## Finding the biaxial strain in the (001) plane that gives Al4CoNiPt2 (Amm2) a chosen density

At which biaxial strain in the (001) plane does the density of Al4CoNiPt2 (Amm2) reach 9.25 g/cm³, to within 0.02 g/cm³? We answer this with PET-OMat-S calculations in UPET. The set of possible settings is limited to 0, +1.5, +3 and +4.5 %.

At +4.5 %, the first result is 9.10 g/cm³. Our value is too low. It is known that stretching a crystal usually lowers its density. Following that, we try +1.5 % and obtain 9.40 g/cm³.

A linear estimate from the last two runs puts the target near +3.0 %. We run at +3 %, the closest setting available, and get 9.25 g/cm³. The result lies within the tolerance, and the search is done after three runs.